# Finding the biaxial strain in the (0001) plane that gives Cd2TeSe (R-3m) the wanted mean nearest-neighbour distance

Using PET-MAD-S 1.6 in UPET, we looked for the biaxial strain in the (0001) plane at which the mean nearest-neighbour distance of Cd2TeSe (R-3m) comes to 2.8891 Å, allowing a deviation of 0.0030 Å. Calculations are available only at -2.4, -1.2, 0, +1.2 and +2.4 %, so the answer is limited to these settings.

The search began at 0 %, where the value is 2.9149 Å.

Given that stretching a crystal usually moves its atoms apart, a value that is too high points toward -2.4 %, and the run there gave 2.8870 Å.

This lies within the tolerance around the target of 2.8891 Å, so the search ends after two runs.

An interpolation between the runs puts the point of exactly 2.8891 Å near -2.22 %.